We want the share of Ta replaced by Nb at which LiTaO3 (R3c) has a lattice parameter c of 13.802 Å, give or take 0.002 Å. I used PBEsol in Quantum ESPRESSO 7.5 to find it. At the moment the only settings I can compute are 0, 25, 50 and 75 %.

At 50 %, the first result is 13.789 Å.

The result falls short of the target. One run can't tell me which way to move, so I tried 75 % as well. It came out at 13.802 Å. That is within the tolerance, so the search stops here.